Calculations with PBEsol+D3(BJ) in GPAW are used to identify which of 12 crystals that contain oxygen reaches a band gap of 1.236 eV, within 0.200 eV. The candidates are treated one at a time. The geometries were not optimised in these calculations but taken from an earlier relaxation with r2SCAN. The table below gives the known mean atomic mass of every candidate.

```
candidate           mean atomic mass (u)
CdO2 (Pa-3)                        48.14
ZnAl2O4 (spinel)                   26.19
CaZn2CdO4 (P3m1)                   43.41
TlCuO (P4_322)                     94.64
GeSnO4 (C2)                        42.56
KPH2SeO3 (Cm)                      24.88
CsCdAs3O6 (R3)                     51.46
ZnCuO2 (P3m1)                      40.23
Na2Zn2O3 (P2_1/c)                  32.11
ZnPb2O3 (C2/m)                     87.96
Ba2CuHgO4 (P4/mmm)                 75.35
SiO2 (Fd-3m)                       20.03
```

Previous results for crystals that contain oxygen reveal that the mean atomic mass and the band gap tend to move in opposite directions, those with a higher mean atomic mass mostly having a smaller band gap. This helps to narrow the search.

The first calculation, for CaZn2CdO4, yields 0.775 eV.

The last result lies below the target, which points to a crystal with a lower mean atomic mass. ZnCuO2, at 40.23 u, produces 0.000 eV.

Despite its mean atomic mass, ZnCuO2 leaves the value further from the target than before. The guide is imperfect, and the search goes on from here. Since the value is too low, the next candidate should have a lower mean atomic mass. KPH2SeO3, with 24.88 u, gives 3.905 eV.

Linear estimation gives a mean atomic mass of about 35.37 u for the target. Among the candidates left, Na2Zn2O3 lies nearest at 32.11 u, and its result is 1.069 eV.

With this value close to 1.236 eV, the search has found its crystal after four runs.